The aim is the pressure at which TaPtIrW (Pmm2) has a lattice parameter a of 2.749 Å, to within 0.002 Å. Calculations use PBEsol in VASP. The available settings are 0, 4, 8 and 12 GPa. No other setting can be run.

The first run, at 0 GPa, gives 2.774 Å. It is known that pressure usually shortens the lattice parameters. Because the current value is too high, the next run used 8 GPa and obtained 2.753 Å. The step helped but fell short. Further on, at 12 GPa, the result is 2.742 Å. The search ends without a match. The target of 2.749 Å lies between the results for 8 GPa and 12 GPa, which are adjacent settings, yet both miss the tolerance. Of the two, 8 GPa comes closest with 2.753 Å. Linear interpolation puts the target near 9.5 GPa.